Our question concerns Ba3Ti2SnO9 (Pmm2): for which strain along [010] under uniaxial stress is its density equal to 6.35 g/cm³, within a tolerance of 0.01 g/cm³? We answer it by calculation, using VASP 6.6.1 with PBEsol. In the present case, a calculation can be run at 0, +1.5, +3 and +4.5 % only.

Our starting point is 0 %, which gives 6.48 g/cm³. Our result is too high, and we use what is known to decide the next step. As stretching a crystal usually lowers its density, the appropriate setting is +3 %. With it we obtain 6.40 g/cm³. Assuming a straight line through the two most recent points, we expect the target at about +4.9 %. The run at +4.5 %, the nearest available setting, gives 6.36 g/cm³. This lies within the tolerance, and we stop the search at this point.